### Pressure as a control on the volume per atom of Zn3As2S2Cl8 (C2/m)

We sought the pressure at which the volume per atom of Zn3As2S2Cl8 (C2/m) reached 21.6 Å³ to within 0.3 Å³, using PBEsol calculations in VASP 6.6.1. The search was limited to the settings for which runs were possible, namely 0, 1, 2 and 4 GPa.

We started at 0 GPa, which gave 26.9 Å³.

The value was too high. Since pressure lowers the volume per atom, the next run used 1 GPa, which gave 21.7 Å³.

This met the target of 21.6 Å³ within the tolerance after two runs in total.